# Screening of crystals of space group P-3m1 for a target band gap

Which of 11 crystals of space group P-3m1 has a band gap of 8.33 eV, to within 0.30 eV, is determined by calculating one candidate after another with GLLB-SC in GPAW 26.7.0. Structural relaxation was carried out with r2SCAN+D3(BJ) before the calculations reported here. For all candidates, the mean atomic mass is available beforehand. The values are listed below.

| candidate | mean atomic mass (u) |
|---|---|
| SiSn3Se4S4 | 69 |
| TiSn3Se4S4 | 71 |
| GeSn3Se4S4 | 73 |
| HfSn4Se10 | 96 |
| ZrHf4Se10 | 106 |
| In4SeS3 | 79 |
| CaH2O2 | 15 |
| ZrSn3Se4S4 | 74 |
| ZnH2O2 | 20 |
| Ga2SeS | 63 |
| MgH2O2 | 12 |

Earlier results for crystals of space group P-3m1 show that those with a higher mean atomic mass mostly have a smaller band gap. This was used to guide the choice of candidates.

The search is started with ZnH2O2, which gives 5.01 eV. This result is too low, so a crystal with a lower mean atomic mass is taken next: MgH2O2, with a mean atomic mass of 12 u. It gives 8.37 eV. This crystal is thus the one sought, and no further candidates were calculated. In total, two runs were made.